I looked for the biaxial strain in the (0001) plane that brings the density of states near the Fermi level of VCrBi2 (P-3m1) to 0.89 states/eV per atom, within 0.01 states/eV per atom, using PBE in FLEUR MaX-R8.1. For the geometries, I used structures that had already been relaxed with PBEsol, a different method. Runs are limited to -0.8, 0, +0.8 and +1.6 %, and no other settings are available.

Starting at 0 %, the result is 0.85 states/eV per atom. Too low. With only one point it isn't clear which way to move, so I tried +1.6 % next and got 0.95 states/eV per atom. A straight-line fit to the last two runs points to about +0.64 %. The nearest setting is +0.8 %, with a result of 0.89 states/eV per atom. Good enough, as it's inside the tolerance, and the search ends there.